Which of 10 crystals of space group I-4 that contain nitrogen reaches a band gap of 3.2 eV, within 0.1 eV? To answer this, I computed the band gap of one candidate at a time with PBEsol in VASP 6.6.1. The following table gives the previously calculated volume per atom for each candidate.

| candidate | volume per atom (Å³) |
|---|---|
| ScNO4 | 10.0 |
| TiSi5N8 | 10.1 |
| LiH2N | 7.7 |
| Ga4As2PN | 18.6 |
| Ga5Sb4N | 23.9 |
| Al2GaInN4 | 11.8 |
| Sc2AlGaN4 | 12.5 |
| HfSi4GeN8 | 10.7 |
| AlGaIn2N4 | 13.0 |
| TlGe2BiN4 | 14.7 |

I chose candidates using a trend seen in earlier results for crystals of space group I-4 that contain nitrogen: those with a larger volume per atom mostly have a smaller band gap.

The search opened with Sc2AlGaN4, which yielded 2.7 eV. This is too low, so I turned to a crystal with a smaller volume per atom: HfSi4GeN8, whose volume per atom is 10.7 Å³. It gave 2.5 eV. The calculation for HfSi4GeN8 departs from the rule of thumb, moving away from the target. Other factors besides the volume per atom evidently play a role. I proceeded with the search. With the result too low, I selected ScNO4, which has a smaller volume per atom of 10.0 Å³. It yielded 2.9 eV. With the result too low, I selected LiH2N, which has a smaller volume per atom of 7.7 Å³. It yielded 3.2 eV. This crystal is therefore the one I was looking for.